My question here is simple: what biaxial strain in the (001) plane brings the volume per atom of ZnS (zinc blende) to 19.991 Å³, give or take 0.030 Å³? To find out, I ran Stillinger-Weber calculations in LAMMPS. The settings available to me were limited to -1.5, 0, +1.5 and +3 %.

I started at -1.5 % and got 19.543 Å³. So far the value was too low. It is well established that stretching a crystal usually gives it more volume, so the next setting to try was 0 %, and it gave 19.749 Å³. The linear estimate from the last two runs is about +1.8 %. The nearest setting I can use is +1.5 %, which gives 19.971 Å³. That is close enough to the target of 19.991 Å³, so the search ends after three runs.